YScGa4N6 (Cm): adjusting the biaxial strain in the (001) plane to set the minimum direct gap

Runs with GLLB-SC in GPAW were used to locate the biaxial strain in the (001) plane at which the minimum direct gap of YScGa4N6 (Cm) equals 3.7 eV to within 0.1 eV. The crystal structures were relaxed with PBE beforehand, and these calculations use those geometries. Only -2.4, -1.2, 0, +1.2 and +2.4 % are available as settings for the runs.

I started at 0 %, which gives 4.3 eV.

That is too high, and one run does not show which way to go, so the second run is at -2.4 %. It gives 4.7 eV.

The straight line through the two most recent points crosses the target at about +3.6 %. Running at +2.4 %, the nearest option, gives 3.7 eV.

That is within the tolerance, so the search stops here.

Here are all the runs described above, in the order they were made:

```json
[
  {"strain (%)": 0, "minimum direct gap (eV)": 4.3},
  {"strain (%)": -2.4, "minimum direct gap (eV)": 4.7},
  {"strain (%)": 2.4, "minimum direct gap (eV)": 3.7}
]
```